Among crystals with the Heusler structure: a crystal with a specified transverse speed of sound

One candidate at a time, the transverse speed of sound of 11 crystals with the Heusler structure is calculated with PET-OMat-S in UPET 0.3.1 until one comes to 2.98 km/s within 0.05 km/s.

The volume per atom of each candidate, from earlier calculations, is listed below.

\begin{tabular}{lr}
\hline
candidate & volume per atom (Å³) \\
\hline
LiAl2Ir & 13.7 \\
TiCo2Hg & 14.0 \\
Ta2VOs & 15.9 \\
FeCo2Si & 11.1 \\
ScInNi2 & 15.4 \\
KNa2P & 24.0 \\
Ac2ZnHg & 31.7 \\
KNa2As & 25.8 \\
Ti2PtMo & 15.5 \\
KNa2Sb & 29.8 \\
KNa2Bi & 31.8 \\
\hline
\end{tabular}

In crystals with the Heusler structure, as earlier results show, a lower transverse speed of sound mostly accompanies a larger volume per atom. The search uses this as a guide.

1. A first calculation, for KNa2Bi, gives 1.56 km/s.
2. The result falls short, so a smaller volume per atom is tried: FeCo2Si, at 11.1 Å³, gives 2.96 km/s.

The result is close enough to the target, and the search among crystals stops here.